Using r2SCAN in the unnamed plane-wave code, we will search for the biaxial strain in the (001) plane at which the mean nearest-neighbour distance of W2MoSi6 (C222) comes to 2.563 Å, allowing a deviation of 0.001 Å. You cannot pick any value you like here. Runs are possible at -1, -0.5, 0, +0.5 and +1 %, and at no other settings.

To begin, a run at −0.5 % yields 2.560 Å. Too low so far. One run is not enough to tell the direction, so the next calculation is at 0 %, giving 2.558 Å. A straight line through the last two runs reaches the target at about −1.25 %. The nearest available setting is −1 %, which gives 2.563 Å. Since this lies within the tolerance, no further runs are needed.

Here is a summary of all the runs, arranged in the order in which they were performed.

| strain (%) | mean nearest-neighbour distance (Å) |
|---|---|
| −0.5 | 2.560 |
| 0 | 2.558 |
| −1 | 2.563 |